### Tuning the strain normal to the plane of ZrTa4C5 (C2/m) by biaxial strain in the (001) plane

The aim is to find the biaxial strain in the (001) plane at which the strain normal to the plane of ZrTa4C5 (C2/m) reaches 0.62 %, within 0.10 %. This is determined with PBE calculations in VASP 6.6.1. Runs are available at -2.4, -1.2, +1.2 and +2.4 % and at no intermediate or further settings.

The first run, at −2.4 %, gives 1.33 %. So far the result is too high. From physics, a crystal that is stretched in a plane usually gets thinner across it. Accordingly, +1.2 % was run next, and it gave −0.60 %.

A linear estimate from the last two results gives about −1.1 %. The closest setting that can be used is −1.2 %, and it gives 0.64 %. Since this is close enough to 0.62 %, the search is complete.